Which of the crystals of space group P3m1 that contain sulfur comes closest to a target formation energy

Here the task is to pick, out of 10 crystals of space group P3m1 that contain sulfur, one whose formation energy is -1.21 eV/atom, within 0.03 eV/atom. Each candidate is run separately with PBEsol in the unnamed plane-wave code.

Already known for every crystal is the mean atomic mass, given in the table below.

```
candidate   mean atomic mass (u)
Mg5HgS6                     42.9
Hg4Te2SeS                  146.1
Cd4Hg2Se5S                 106.5
CuInS2                      60.6
Mg2TeS                      52.1
Zn4SeS3                     54.6
Zn2Hg2SeS3                  88.4
Cd4Se3S                     89.8
Sn3TeSeS                    99.1
Zn5HgS6                     60.0
```

For crystals of space group P3m1 that contain sulfur, earlier results suggest that a higher mean atomic mass usually comes with a higher formation energy, so the choice follows that trend. The first candidate is Zn4SeS3, and its formation energy comes out as -0.78 eV/atom. With the last result too high, Mg5HgS6 follows (mean atomic mass 42.9 u, which is lower), and it gives -1.22 eV/atom. It falls within the tolerance, so the crystal has been found.